Finding a crystal with a set elastic constant C11 among crystals that contain phosphorus

The task is to find which of 9 crystals that contain phosphorus has an elastic constant C11 of 58.61 GPa, within 7.00 GPa. The elastic constant C11 is calculated one candidate at a time with PET-OMat-S in UPET.

Earlier calculations give the mean nearest-neighbour distance for every candidate, listed here:

\begin{tabular}{lrr}
\hline
candidate & structure & mean nearest-neighbour distance (Å) \\
\hline
Ta2ReMoP4 & P3m1 & 2.481 \\
Ga5Sb3AsP & R3m & 2.538 \\
AlGa2P2N & I-4m2 & 2.215 \\
MnZnPI & P3m1 & 2.592 \\
MgZn2SbP & P4mm & 2.675 \\
Al2GaP3 & I-4m2 & 2.383 \\
Ga2InSbP2 & I-4m2 & 2.503 \\
Ba2VPO6 & P4/mmm & 2.041 \\
HgP2 & P4\_32\_12 & 2.303 \\
\hline
\end{tabular}

The choice is guided by earlier results for crystals that contain phosphorus: in those, a larger mean nearest-neighbour distance mostly came with a lower elastic constant C11.

I started with Al2GaP3, which gives 152.42 GPa.

The result is above the target. I therefore moved to a crystal with a larger mean nearest-neighbour distance, namely MnZnPI (2.592 Å), which gives 37.87 GPa.

From a linear estimate based on the last two results, a mean nearest-neighbour distance of about 2.554 Å is needed. Among the remaining crystals Ga5Sb3AsP, at 2.538 Å, is nearest to that. It gives 96.23 GPa.

So the search ends here with no hit. It is worth seeing how that conclusion is reached. The results and the guiding rule together say the wanted crystal should have a mean nearest-neighbour distance between 2.538 Å and 2.592 Å, and when I checked the candidates we had not run yet, none of them fell between those values. The closest result was MnZnPI's, at 37.87 GPa.